Here I determine, with PBEsol calculations in Quantum ESPRESSO 7.5, the pressure at which BP (zinc blende) has a Debye temperature of 1083.8 K within 3.0 K. I can give results for 0, 5, 10 and 20 GPa only, since these are the settings at which runs are possible.

The first run, at 0 GPa, gives 1065.0 K. The first run uses the setting at one end of the range and gives a value that is too low. Only settings on one side remain, so 10 GPa comes next. It gives 1096.4 K. From a straight line through the last two points, the target should lie at about 6.0 GPa. The closest setting I can use is 5 GPa, and it gives 1081.9 K. It meets the target of 1083.8 K within the tolerance, so I made no further runs.